**Finding the shear strain between [100] and [010] that gives Si3SnO8 (C2/m) a wanted mean nearest-neighbour distance**

For Si3SnO8 (C2/m), we look for the shear strain between [100] and [010] that brings the mean nearest-neighbour distance to 1.802 Å, within 0.001 Å. Each setting is calculated with rigid-ion Morse, using LAMMPS. The available settings are 0, +1.5, +3 and +4.5 %. Runs at other values are not possible.

We start at 0 % and obtain 1.810 Å. Next run: +1.5 %, which gives 1.807 Å. It was chosen because the first run used a setting at one end of the range and gave too high a value, so all remaining candidates lie on one side. From the last two results, a straight line meets the target at roughly +4.0 %. The run at +4.5 %, the closest available, gives 1.798 Å. A straight line through the last two runs reaches the target at about +3.2 %. The nearest available setting is +3 %, which gives 1.802 Å. This is within the tolerance, so the search stops here.